Which of the crystals of three elements has the wanted formation energy

The aim is to identify, among 11 crystals of three elements, a crystal with a formation energy of -2.13 eV/atom within 0.10 eV/atom, calculating the formation energy of one candidate after another with PBE+U in VASP 6.6.1.

The following table lists the candidates with the mean atomic mass of each, taken as known.

<table>
<tr><th>candidate</th><th>structure</th><th>mean atomic mass (u)</th></tr>
<tr><td>LiMn5O8</td><td>R3m</td><td>29.26</td></tr>
<tr><td>Ca3EuBi16</td><td>Imm2</td><td>180.79</td></tr>
<tr><td>Ba2Eu3Si7</td><td>P-62m</td><td>77.26</td></tr>
<tr><td>GdAlFe4</td><td>P6/mmm</td><td>67.94</td></tr>
<tr><td>Li2CrF5</td><td>C2/c</td><td>20.11</td></tr>
<tr><td>CoPb2F6</td><td>Cmce</td><td>65.26</td></tr>
<tr><td>Rb3Mn8O17</td><td>Cm</td><td>34.57</td></tr>
<tr><td>Ni3AgF7</td><td>Imma</td><td>37.90</td></tr>
<tr><td>Na3GdBr6</td><td>P2_1/c</td><td>70.56</td></tr>
<tr><td>GdAg3Si2</td><td>Imma</td><td>89.50</td></tr>
<tr><td>Ba2MnF6</td><td>Cmce</td><td>49.29</td></tr>
</table>

The choice is guided by earlier results for crystals of three elements, in which the mean atomic mass and the formation energy mostly rise together.

The crystal GdAlFe4 comes first, and its formation energy turns out to be -0.20 eV/atom. To bring the result down, a crystal with a lower mean atomic mass is needed, and Li2CrF5, with a mean atomic mass of 20.11 u, gives -3.15 eV/atom. A straight line through the last two results puts the target at a mean atomic mass of about 36.65 u. Of the candidates left, Ni3AgF7 comes nearest, at 37.90 u, and gives -2.07 eV/atom. The value is close enough to the target of -2.13 eV/atom, so the search ends with this crystal.